We look among 11 crystals that contain silicon for a lattice thermal conductivity at 300 K of 70.72 W/(m K), within 9.00 W/(m K). The lattice thermal conductivity at 300 K is computed for a single candidate at a time, using PBEsol in GPAW. Earlier calculations supply one number per candidate: its transverse speed of sound. The table gives these numbers.

```
candidate    structure  transverse speed of sound (km/s)
FeSi             P2_13                              4.77
SiC3             P-4m2                              8.86
TiSi2C3           P3m1                              4.83
Si3Ge            P-4m2                              4.32
Si2As2O         Cmc2_1                              2.83
Si4GeSn          I-4m2                              3.67
Si7SnC8          F-43m                              6.47
SiC        zinc blende                              7.61
Si2Ge            I-4m2                              4.13
ZnSiN2            R-3m                              4.72
TiSi2C3          I-4m2                              4.85
```

The choice follows a trend seen in earlier results for crystals that contain silicon. In these crystals, the lattice thermal conductivity at 300 K mostly rises with the transverse speed of sound. A higher transverse speed of sound usually means a higher lattice thermal conductivity at 300 K.

The first candidate is Si2As2O. Its lattice thermal conductivity at 300 K comes out at 12.62 W/(m K). Too low. Si4GeSn has a higher transverse speed of sound, namely 3.67 km/s, so it comes next. It gives 31.58 W/(m K). A straight line through the last two results puts the target at a transverse speed of sound of about 5.40 km/s. Of the crystals left, TiSi2C3 (I-4m2) comes closest, at 4.85 km/s. It gives 99.64 W/(m K). Fitting a straight line to the last two results gives a transverse speed of sound of about 4.35 km/s. So Si3Ge is next, at 4.32 km/s. Its result is 67.17 W/(m K). That matches the target of 70.72 W/(m K). The search ends here, after four runs.